# Screening crystals of space group P-4m2 for a target mean nearest-neighbour distance

The question here is which of 12 crystals of space group P-4m2 has a mean nearest-neighbour distance of 1.971 Å, to within 0.040 Å. I calculated the mean nearest-neighbour distance of the candidates one after another with PBE, using VASP. The mean atomic mass of each candidate is already known and is listed in the table below.

```
candidate       mean atomic mass (u)
CuAgCl2                        60.58
Ti3GeO8                        28.69
CsK3Li2La2Cl12                 48.37
GePb3                         173.56
ZrTi3O8                        30.23
HfTiSe4                        90.37
Si2GeSn                        61.88
KNa3Te2                        60.54
Ga4AsP3                        55.84
MgHgSe2                        95.71
Ga2AsN                         57.09
BSbP2                          48.63
```

Earlier results for crystals of space group P-4m2 show that those with a higher mean atomic mass mostly have a larger mean nearest-neighbour distance. I used this trend to guide the choice of candidates.

I began with Ga4AsP3 and found a mean nearest-neighbour distance of 2.401 Å. This is too high, so I turned to a crystal with a lower mean atomic mass: Ti3GeO8, whose mean atomic mass is 28.69 u. It gave 1.930 Å. A straight line through the last two results puts the target at a mean atomic mass of about 31.05 u. Of the remaining candidates, ZrTi3O8 comes closest, at 30.23 u, and it gave 1.944 Å. This matches the target of 1.971 Å within the tolerance, so the search ended here after three runs.